Among 8 crystals with the half-Heusler structure, which one reaches an elastic constant C11 of 134 GPa, within 5 GPa? We calculate the elastic constant C11 with LDA in GPAW, candidate by candidate. Earlier calculations give the formation energy of each candidate. The table lists these values.

| candidate | formation energy (eV/atom) |
|---|---|
| LiHgP | −0.37 |
| LiAlSi | −0.24 |
| TiAlAu | −0.51 |
| ScRhSe | −1.11 |
| ZrRhAs | −1.06 |
| HfNiSi | −0.88 |
| AlGaAu | −0.40 |
| HfPtSi | −1.04 |

The trend holds within crystals with the half-Heusler structure. Earlier results link a higher formation energy to a lower elastic constant C11 in most cases. So the formation energy guides the choice. We start with HfNiSi. The result is 312 GPa. The last result is too high. So the next candidate has a higher formation energy: LiAlSi, at −0.24 eV/atom. It gives 134 GPa. This is the crystal we were looking for. Its result matches the target, 134 GPa.